We ask at which biaxial strain in the (0001) plane the volume per atom of ZnCdO2 (P3m1) reaches 13.71 Å³, within 0.02 Å³, and answer this with PBEsol calculations in VASP. It should be kept in mind that the calculations were restricted to -2.25, -1.5, -0.75 and 0 %.

We begin at 0 %, where the calculation yields 13.94 Å³. The current value is too high, and the physics offers a clear guide here: stretching a crystal usually gives it more volume. Following this, the search turns to -0.75 %, where the value is 13.83 Å³. A straight line through the last two runs reaches the target at about -1.57 %. The nearest available setting is -1.5 %, which gives 13.72 Å³. With the result now inside the tolerance, the search ends. It required three runs in all.